For SiO2 (P4_12_12), the strain along [110] under uniaxial stress is varied until the minimum direct gap reaches 5.549 eV within 0.004 eV. All runs use PBE+D3(BJ) in Quantum ESPRESSO. A prior relaxation with PBE provided the crystal structures for these calculations. Runs are available only at the following settings: -2, -1, 0, +1 and +2 %.

At -2 %, the first run yields 5.569 eV. With the first run at an end of the range and its value too high, only one direction is left to explore. The workflow continues with 0 %: 5.530 eV. The last two runs define a straight line that meets the target at about -1.0 %. The nearest possible setting, -1 %, yields 5.551 eV. The target of 5.549 eV is met within the tolerance after three runs.